We look for the biaxial strain in the (0001) plane at which the maximum zone-centre phonon frequency without LO shift of Cd3TeS2 (P3m1) equals 365 cm⁻¹, allowing a tolerance of 1 cm⁻¹. The answer comes from calculations with Stillinger-Weber in LAMMPS. Calculations are available only at the following settings: -3, -2, -1 and 0 %.

We begin at 0 %, where the calculation gives 362 cm⁻¹. Run one used an extreme setting and fell short of the target. With only one direction left to try, -1 % came next and gave 367 cm⁻¹. Between -1 % and 0 %, two adjacent settings, the computed value passes 365 cm⁻¹, but neither result is within the tolerance. -1 % is the closer one, with 367 cm⁻¹. Interpolating linearly, the target would be reached at about -0.6 %.